We looked for a crystal with an ionisation energy of 2.7 eV, within 0.1 eV, among 11 films that contain phosphorus. Each candidate was calculated in turn with PBE in GPAW.

Previous calculations supplied the mean nearest-neighbour distance of all candidates, which are set out in the following table.

```
candidate         crystal structure                    film  mean nearest-neighbour distance (Å)
InBP2(11-20)                   P3m1                   7.3 Å                               2.1000
Al3BP4(010)                      Cm                   5.6 Å                               2.1595
CaCuP(11-20)               P6_3/mmc                   8.1 Å                               2.4707
BaCd2P2(11-20)                P-3m1                   8.9 Å                               2.7366
Al2PN(11-20)                   P3m1                   3.5 Å                               1.9225
ZnSiAsP(11-20)                    –  8 Å, As at the surface                               2.3213
NaSrP(10-10)                  P-62m                  20.0 Å                               2.9750
Al2GaP3(11-20)                 P3m1                   3.9 Å                               2.3109
AlInP2(11-20)                   R3m                  10.1 Å                               2.4106
Al3B2P5(100)                   Imm2                   7.2 Å                               2.1116
AlGa2AsP2(11-20)               P3m1                   9.8 Å                               2.3920
```

Previous results had indicated that, among films that contain phosphorus, a larger mean nearest-neighbour distance usually meant a lower ionisation energy, and candidates were chosen with this in view. A first calculation, for InBP2(11-20), gave an ionisation energy of 4.8 eV. This was too high, so a crystal with a larger mean nearest-neighbour distance was taken next: BaCd2P2(11-20), whose mean nearest-neighbour distance was 2.7366 Å. It gave 3.9 eV. Since the result was too high, the search moved to NaSrP(10-10), a crystal with a larger mean nearest-neighbour distance of 2.9750 Å. Its value was 2.7 eV. This result met the target of 2.7 eV within the tolerance, so the crystal sought had been identified after three runs.